For Zr3C2 (R3m), the lattice parameter c is to be brought to 26.2510 Å, within 0.1000 Å, by varying the share of C replaced by Si. Calculations with PET-OMat-S in UPET supply the values. Only the settings 0, 7.14, 12.5 and 25 % can be computed.

Starting at 7.14 %, the calculation returns 24.3521 Å. This is too low, and one run does not show which direction to take. A second run at 25 % gives 26.2982 Å. The target was 26.2510 Å. This result is within the tolerance, so no further run is needed.